### Screening crystals of four elements by their effective hole mass

Among 14 crystals of four elements, one is sought whose effective hole mass is 0.550 mₑ within 0.060 mₑ. Calculations with PBE+U in VASP 6.6.1 are run on one candidate after another. Before the calculations, each structure was relaxed with PBEsol. Earlier calculations give the minimum direct gap for each candidate:

<table>
<tr><th>candidate</th><th>structure</th><th>minimum direct gap (eV)</th></tr>
<tr><td>KYTi2O6</td><td>I-42m</td><td>2.7</td></tr>
<tr><td>CdSiH2O4</td><td>Pm</td><td>2.7</td></tr>
<tr><td>KLaZnH6</td><td>P3m1</td><td>1.7</td></tr>
<tr><td>Zr2HfTiO8</td><td>Pm</td><td>3.8</td></tr>
<tr><td>Ti2GePbO6</td><td>P4/mmm</td><td>2.4</td></tr>
<tr><td>KScHf2O6</td><td>I-42m</td><td>3.3</td></tr>
<tr><td>MgCuHBr2</td><td>P2/m</td><td>3.0</td></tr>
<tr><td>ZnBe3Se2S2</td><td>R3m</td><td>2.9</td></tr>
<tr><td>NaScZn4N4</td><td>P2/m</td><td>1.4</td></tr>
<tr><td>TiCdH2O4</td><td>Pm</td><td>3.1</td></tr>
<tr><td>KScZr2O6</td><td>I-42m</td><td>3.2</td></tr>
<tr><td>Ca3Ti2SnO9</td><td>Cmmm</td><td>3.3</td></tr>
<tr><td>Li2NbBiO6</td><td>R-3</td><td>1.8</td></tr>
<tr><td>NaMgHBr2</td><td>Pmmm</td><td>4.0</td></tr>
</table>

In earlier results for crystals of four elements, the effective hole mass was mostly larger where the minimum direct gap was larger. This helps decide which candidate to try.

The first candidate is Ca3Ti2SnO9. Its effective hole mass comes out at 1.150 mₑ.

The last result sits above the target. Next comes KYTi2O6, with its smaller minimum direct gap of 2.7 eV, and it gives 1.130 mₑ.

That is too high, so next is a crystal with a smaller minimum direct gap. This is Li2NbBiO6, at 1.8 eV, and it gives 2.010 mₑ.

This time the minimum direct gap misled, and the result for Li2NbBiO6 moved away from the target. The search goes on. Since the result is too high, we turn to NaScZn4N4, which has a smaller minimum direct gap (1.4 eV). It gives 0.412 mₑ.

The linear estimate is a minimum direct gap of about 1.4 eV. KLaZnH6, whose minimum direct gap is 1.7 eV, comes nearest and gives 0.532 mₑ.

This crystal meets the target, and we stop.